Candidates from crystals of space group C2/m that contain chlorine with a target band gap

To find which of 10 crystals of space group C2/m that contain chlorine reaches a band gap of 5.0 eV within 0.2 eV, the band gap is calculated for one candidate after another with PBE+D3(BJ) in Quantum ESPRESSO 7.5.

The mean atomic mass of each candidate is already known and is listed below.

```
candidate  mean atomic mass (u)
Cd2HgCl6                   70.9
Ca3MgCl8                   35.7
LiBiCl4                    59.6
AlAgCl4                    46.1
AgBiCl4                    76.4
CaMgCl4                    34.4
CuSbCl4                    54.5
Bi4P3Cl3                  103.5
CuBiCl4                    69.1
ZnCd3Cl8                   57.2
```

Earlier results for crystals of space group C2/m that contain chlorine show that those with a higher mean atomic mass mostly have a smaller band gap. This guides the choice.

The first candidate is Cd2HgCl6, with a calculated band gap of 2.5 eV. This is too low, so the next candidate has a lower mean atomic mass: Ca3MgCl8, with 35.7 u. It gives 4.9 eV. This crystal meets the criterion, so no further candidates are checked.